Hf6CN5 (C2/m): vary strain along [100] under uniaxial stress until the transverse strain is 0.147 % (tolerance 0.030 %). Calculated with PET-OMAD-S using UPET. Runs are available only at -1.6, -0.8, +0.8 and +1.6 %.

Run 1, at -1.6 %: 0.318 %. Because a crystal that is stretched in one direction usually shrinks across it, a value that is too high calls for a step toward -0.8 %. Run at -0.8 %: 0.158 %. The result is close enough to 0.147 %. Search ends.